# Locating a chosen isotopically pure lattice thermal conductivity at 300 K among crystals that contain silicon

The task is to find, among 15 crystals that contain silicon, one whose isotopically pure lattice thermal conductivity at 300 K is 84 W/(m K) within 5 W/(m K). Candidates are calculated one by one with PBEsol, using VASP 6.6.1.

Earlier calculations give the Debye temperature of each candidate, as listed in the following table.

```
candidate,elastic Debye temperature (K)
SiGe5N8 (R-3m),831.94
SiO2 (rutile),1170.14
CrSi2 (P6_422),825.12
CdSiP2 (I-42d),382.38
SiGeSn2O8 (Cmmm),658.45
Si2As2O (Cmc2_1),341.93
Si7PbC8 (F-43m),844.98
Si3Ge (R3m),522.15
Mg2SiO4 (spinel),905.49
Si2Ge (I4_1/amd),496.29
SiSn2PbO8 (Cmmm),519.28
Si9Ge (Imm2),577.80
SiC7 (P-43m),1723.27
ZrHfSi2O8 (I-4m2),643.19
TiSiO4 (I-4m2),762.30
```

In the search that follows, one guide is the trend seen earlier for crystals that contain silicon: where the Debye temperature is higher, the isotopically pure lattice thermal conductivity at 300 K is mostly higher as well.

1. The search starts with ZrHfSi2O8. Its isotopically pure lattice thermal conductivity at 300 K is 17 W/(m K).
2. Being too low, the value points to a higher Debye temperature. Accordingly, Mg2SiO4 (905.49 K) is calculated next, giving 32 W/(m K).
3. Below the target as it is, this result calls for a crystal with a higher Debye temperature. The choice falls on SiO2, with 1170.14 K, which gives 86 W/(m K).

That matches the target of 84 W/(m K) within the tolerance, so this is the crystal that was looked for.